A search among films with (110) faces for a chosen electron affinity

We search 16 films with (110) faces for a crystal whose electron affinity is 4.0 eV to within 0.1 eV. Each candidate is calculated separately with HSE06@PBE, using GPAW 26.7.0. Before these calculations, all structures were relaxed with a different method, r2SCAN.

The band gap of each candidate is known from earlier calculations and is listed in the table below.

| candidate | crystal structure | film | band gap (eV) |
|---|---|---|---|
| CsTlICl(110) | P4mm | 10.3 Å | 3.538 |
| Nb2O5(110) | C2/m | 7.3 Å | 4.593 |
| Pb2TeSe(110) | P4mm | 6.3 Å | 1.468 |
| MgPb2Te2Se(110) | I4mm | 12.6 Å | 0.994 |
| SrCl2(110) | fluorite | 17.1 Å | 5.854 |
| ZnS(110) | zinc blende | 3.9 Å | 4.014 |
| GaAs(110) | zinc blende | 12.1 Å | 1.529 |
| AlAs(110) | zinc blende | 12.1 Å | 1.699 |
| Zn2CdO3(110) | Cmc2_1 | 10.1 Å | 2.278 |
| CdSe(110) | zinc blende | 6.6 Å | 2.229 |
| Li2SiO3(110) | Cmc2_1 | 4.7 Å | 5.442 |
| GaP(110) | zinc blende | 5.8 Å | 1.101 |
| ZnSe(110) | zinc blende | 10.0 Å | 2.756 |
| LaSO(110) | Cmce | 8.0 Å | 3.018 |
| YAsO4(110) | I4_1/amd | 7.5 Å | 5.488 |
| TaRhO4(110) | I4_1md | 9.5 Å | 2.176 |

We can use a trend from earlier results for films with (110) faces: those with a larger band gap mostly show a smaller electron affinity.

First, TaRhO4(110) is calculated, with a result of 5.3 eV. Since the result is above the target, the next candidate should have a larger band gap. We choose ZnS(110) (4.014 eV), which gives 2.9 eV. A linear estimate from the last two results places the target near a band gap of 3.172 eV. The nearest remaining candidate is LaSO(110) (3.018 eV), which yields 1.4 eV. LaSO(110) does not follow the rule of thumb, since its result lies further from the target. So the band gap is not all that counts, and the search continues. Since the result is below the target, the next candidate should have a smaller band gap. We choose CdSe(110) (2.229 eV), which gives 4.0 eV. That is within the tolerance, so the search ends with this crystal.